# Picking one of the films that contain silicon by its work function

Task: among 15 films that contain silicon, locate one whose work function lies within 0.06 eV of 4.03 eV. Each candidate gets its own PBE calculation in the unnamed code. Earlier calculations supply the mean nearest-neighbour distance of the candidates. They appear in the following table.

| candidate | crystal structure | film | mean nearest-neighbour distance (Å) |
|---|---|---|---|
| TiVSi2Ge2(110) | F222 | 6.3 Å | 2.45 |
| Ti5Cu2Si3(010) | – | 9 Å, Cu at the surface | 2.47 |
| ZrTiSi3Ge(100) | C2 | 8.7 Å | 2.54 |
| LaZnNiSi(100) | Cmmm | 10.4 Å | 2.55 |
| Pd2SiGe(001) | P2_1 | 10.7 Å | 2.45 |
| CoIrSiGe(100) | P2_1 | 18.8 Å | 2.38 |
| Si2GeC(11-20) | R3m | 5.2 Å | 2.00 |
| TiCoSi(10-10) | P-62m | 15.6 Å | 2.41 |
| BaSrSi4(110) | C222_1 | 6.7 Å | 2.64 |
| Ni2Pt2SiGe3(010) | – | 11 Å, Si at the surface | 2.41 |
| Pt2SiGe(100) | Pmma | 5.0 Å | 2.46 |
| W2MoSi6(010) | Fmmm | 15.7 Å | 2.58 |
| HfTiSi2(110) | Pmc2_1 | 9.0 Å | 2.51 |
| Si3GeSnC3(11-20) | P3m1 | 8.5 Å | 1.96 |
| SiGe2Pb3C6(10-10) | P31m | 15.6 Å | 2.01 |

For films that contain silicon, earlier results link a larger mean nearest-neighbour distance to a smaller work function in most cases. That guides which candidate comes next. First candidate: Ni2Pt2SiGe3(010). Its work function comes out at 4.85 eV. We need a lower value and turn to BaSrSi4(110), with a larger mean nearest-neighbour distance of 2.64 Å. It returns 3.32 eV. The linear estimate from the last two results points to a mean nearest-neighbour distance near 2.53 Å. The closest remaining candidate is ZrTiSi3Ge(100), at 2.54 Å. Result: 4.04 eV. This crystal fits 4.03 eV, so the search closes after three runs.